Question: which biaxial strain in the (110) plane gives SrLaGaO4 (I4mm) a volume per atom of 13.77 Å³, to within 0.01 Å³? Runs with UPET at the PET-OMat-S level settle it. We can run at 0, +0.5, +1 and +1.5 % and at no other setting.

First result: 13.69 Å³, at 0 %. So far the result is too low, and stretching a crystal usually gives it more volume. The search therefore moves to +0.5 %, with 13.77 Å³. That is within tolerance, so no further run is needed. The search took two runs.